At which biaxial strain in its plane does the electron affinity of Sb2Te3 (single layer) reach 4.72 eV, within 0.05 eV? Runs with PBEsol in Quantum ESPRESSO 7.5 answer this. The choice is limited to 0, +1.5, +3 and +6 %, since calculations are possible at these settings and at no others.

The first run, at 0 %, gives 4.25 eV.

Since the first run already used an end setting and fell short, the remaining candidates all lie on one side of it. Of these, +3 % was tried next and gave 4.73 eV.

Since the result is within the tolerance, the search ends.

Interpolating between the runs places exactly 4.72 eV near +2.94 %.